**Which of the crystals that contain tin has the required minimum direct gap**

Target: a minimum direct gap of 2.5 eV, within 0.1 eV. Candidates: 14 crystals that contain tin. Method: HSE06@PBE in GPAW 26.7.0, one crystal per run. Before these calculations, all structures had been relaxed with PBE. We already have the mean atomic mass for all candidates, as listed here.

```
candidate  structure  mean atomic mass (u)
Ge3Sn3N8          R3                 49.01
Si4Ge5Sn          Cm                 59.42
HfSi2SnO8         P3                 40.11
CdMoSnO6        P312                 47.01
ZrSnO4         P-4m2                 45.66
ZrSn2PbO6     P4/mmm                 63.18
ZnSnO2            Pm                 54.02
CsRbSn2I6     P4/mmm                121.72
Cs2SnPbI6     P4/mmm                135.31
MgSnO2          P3m1                 43.75
SiSn3O8         Cmmm                 42.68
Rb2SnCl6       Fm-3m                 55.82
AuSn2PO6        Pmm2                 56.14
Ge5SnN8        F-43m                 42.42
```

Earlier results for crystals that contain tin show that those with a higher mean atomic mass mostly have a smaller minimum direct gap. We use this to guide the choice of the next candidate.

Starting with Ge3Sn3N8, we obtain 1.4 eV. To bring the value up toward the target, we try a lower mean atomic mass. Ge5SnN8, at 42.42 u, gives 2.6 eV. That result is within the tolerance, so this crystal is the one sought.